Among 14 crystals that contain sulfur, the target is a minimum direct gap of 5.25 eV to within 0.20 eV. Calculations use G0W0@LDA in ABINIT 10.8.3 and treat one candidate at a time. Before the property calculations, each structure was relaxed with PBEsol. The following table gives the known mean atomic mass of every candidate.

| candidate | mean atomic mass (u) |
|---|---|
| ZnCdHgS3 (P3m1) | 79.09 |
| Ba2SeS (P4/mmm) | 96.42 |
| Mg2TeS (P3m1) | 52.07 |
| BaZrS3 (P3m1) | 64.95 |
| Pb2TeS (R-3m) | 143.51 |
| ZnCdSeS (P3m1) | 72.21 |
| Na2S (antifluorite) | 26.01 |
| Cd2SeS (P-4m2) | 83.96 |
| Cu4SO (P-43m) | 50.37 |
| MgS (rock salt) | 28.18 |
| BeS (zinc blende) | 20.54 |
| Zn3SeS2 (P3m1) | 56.54 |
| K2S (P6_3/mmc) | 36.75 |
| TiPbSO2 (P4mm) | 63.83 |

For crystals that contain sulfur, earlier results indicate that the minimum direct gap is mostly smaller where the mean atomic mass is higher. The choice of candidates follows this trend.

1. The first candidate is K2S, with a minimum direct gap of 4.00 eV.
2. The result falls short of the target. Moving to a lower mean atomic mass, we take BeS (20.54 u), which gives 7.29 eV.
3. The last two results, on a straight line, place the target near a mean atomic mass of 30.59 u. We take MgS, the closest of the rest at 28.18 u, and obtain 5.22 eV.

With this result the crystal in question is found, after three runs.